The task: find the pressure at which Ge5Sn3 (P3m1) has a mean nearest-neighbour distance of 2.5680 Å, to within 0.0020 Å. We compute with PBE in GPAW. The set of possible settings consists of 0, 0.5, 1 and 2 GPa and nothing in between.

At 1 GPa, the first calculation yields 2.5814 Å. The current result is too high. We use the fact that pressure usually brings the atoms closer together and choose 2 GPa as the next setting. This run gives 2.5667 Å. The result meets the target 2.5680 Å within the tolerance, and we stop here after two runs.